Which of 10 crystals of three elements has a formation energy of -1.94 eV/atom, within 0.07 eV/atom? We calculate the formation energy one candidate at a time with PBE in GPAW 26.7.0. Below is the mean nearest-neighbour distance of each candidate, as found in earlier calculations.

```
candidate	mean nearest-neighbour distance (Å)
ZnBeS2 (P3m1)	2.1788
Cu3AuSn4 (P-3m1)	2.6545
Nb2InC (P6_3/mmc)	2.4040
SnSiO4 (Pnc2)	1.8018
CsCr2O6 (Fd-3m)	1.9792
GaIn5As6 (Pm)	2.6135
SiGeS4 (P2_1)	2.1685
WMoSi4 (Cmme)	2.6090
Co3RuSi8 (Cmmm)	2.3303
PbTiO3 (R32)	2.0652
```

Among crystals of three elements, a larger mean nearest-neighbour distance has mostly gone with a higher formation energy in earlier results. We use that to guide the choice.

To start, we calculate SiGeS4 and get -0.38 eV/atom. Being too high, this points towards a smaller mean nearest-neighbour distance. The candidate SnSiO4, with a mean nearest-neighbour distance of 1.8018 Å, gives -1.95 eV/atom. That fits the target of -1.94 eV/atom, so this crystal is the answer.